Goal: find the strain along [111] under uniaxial stress at which the mean nearest-neighbour distance of BeTe (zinc blende) equals 2.4061 Å to within 0.0003 Å. Method: GFN1-xTB calculations in tblite 0.8.0. The available settings are -1, -0.5, 0, +0.5 and +1 %. Values between them cannot be run.

Starting at +0.5 %, the calculation gives 2.4067 Å. The next run uses −0.5 % and gives 2.3995 Å. This choice follows from two facts: the value so far is too high, and stretching a crystal usually moves its atoms apart. We know the target lies between the results for −0.5 % and +0.5 %, so we run at 0 % in between. It gives 2.4051 Å. No available setting meets the tolerance. The settings 0 % and +0.5 % are neighbours, and the target of 2.4061 Å falls between their results. Of these, +0.5 % comes closest, with 2.4067 Å. Linear interpolation between them places the target at about +0.31 %.